**The pressure at which Sc2Ge2Te5 (R3m) reaches a target density**

This entry records a search for the pressure that brings the density of Sc2Ge2Te5 (R3m) to 5.759 g/cm³, with a tolerance of 0.010 g/cm³. Each run uses rev-vdW-DF2 in VASP. Runs can be carried out at 0, 0.5, 1 and 1.5 GPa, and nowhere in between.

A first run at 0.5 GPa yields 5.683 g/cm³.
At this stage the result is too low. It is known that pressure raises the density, so the search moved to 1.5 GPa, which gave 5.838 g/cm³.
The last two runs, joined by a straight line, reach the target at approximately 0.99 GPa. The next run is therefore at 1 GPa, which gives 5.765 g/cm³.
That is close enough to the target of 5.759 g/cm³, and the search stops after three runs.